At which biaxial strain in the (001) plane does the volume per atom of Al4SnO8 (C2/m) reach 9.99 Å³, within 0.02 Å³? Calculations with rigid-ion Morse in LAMMPS 22 Jul 2025 answer this. Runs are possible at -1.5, -0.75, 0, +0.75 and +1.5 % and at no other setting.

At 0 %, the first calculation gives 10.21 Å³. The value so far is too high. Since stretching a crystal usually gives it more volume, the next setting to try is −1.5 %, which gives 10.00 Å³. This meets the target of 9.99 Å³ within the tolerance, and the search ends.